Among 10 crystals of the CdI2 type, we look for one with a bulk modulus of 25.8 GPa, within 6.0 GPa. Each candidate is calculated in turn with PET-OMat-S in UPET 0.3.1.

Earlier calculations give the volume per atom of each candidate:

\begin{tabular}{lr}
\hline
candidate & volume per atom (Å³) \\
\hline
VCo2 & 11.444 \\
NaGe2 & 24.643 \\
LiCu2 & 12.183 \\
Ag2O & 14.657 \\
Co2Rh & 12.198 \\
Nb2C & 14.305 \\
PdTe2 & 25.355 \\
Cu2Ir & 12.988 \\
Ta2B & 14.566 \\
Ag2F & 15.461 \\
\hline
\end{tabular}

Earlier results for crystals of the CdI2 type show that those with a larger volume per atom mostly have a lower bulk modulus. This guides the choice among the candidates. The calculation for LiCu2, the first candidate, gives 84.8 GPa. The result is above the target. We turn to Ag2F, whose volume per atom is larger at 15.461 Å³, and obtain 79.5 GPa. Too high. The next candidate should have a larger volume per atom, so we take NaGe2 (24.643 Å³). Its result is 28.9 GPa. That settles the search: this crystal is the one wanted.